### Finding the strain along [010] under uniaxial stress that gives TaNbO5 (P2/m) the minimum direct gap we want

To find the strain along [010] under uniaxial stress at which the minimum direct gap of TaNbO5 (P2/m) comes to 2.708 eV (within 0.006 eV), I did a series of PBEsol calculations with VASP. Keep in mind that the calculations can only be done at -2.25, -1.5, -0.75 and 0 %.

Starting at 0 %, the calculation gave 2.673 eV. Because the starting run was at the edge of the settings and fell short, the candidates narrowed to one side. Running −1.5 % gave 2.752 eV. A straight line through the last two runs reaches the target at about −0.66 %. The nearest setting available is −0.75 %, which gave 2.712 eV. With that, the target of 2.708 eV is met within the tolerance, and the search is done.

Below is a table of all the runs described above, in the order I made them.

| strain (%) | minimum direct gap (eV) |
|---|---|
| 0 | 2.673 |
| −1.5 | 2.752 |
| −0.75 | 2.712 |